This section describes a search for the pressure that brings the minimum direct gap of AlB2N3 (C2/m) to 3.44 eV, with a tolerance of 0.01 eV. All runs use r2SCAN+rVV10 in VASP 6.6.1. No setting other than 0, 0.5, 1 and 1.5 GPa can be used in a run.

The first run is made at 0 GPa and gives 3.39 eV. The first run was made at the extreme setting of the range, and the value obtained there was too low. Only settings on one side remain, so 1 GPa is run next. It gives 3.48 eV.

A straight line through the last two runs reaches the target at about 0.56 GPa. The nearest available setting, 0.5 GPa, is used next and gives 3.44 eV. This result is accepted as within the tolerance, and the search is concluded.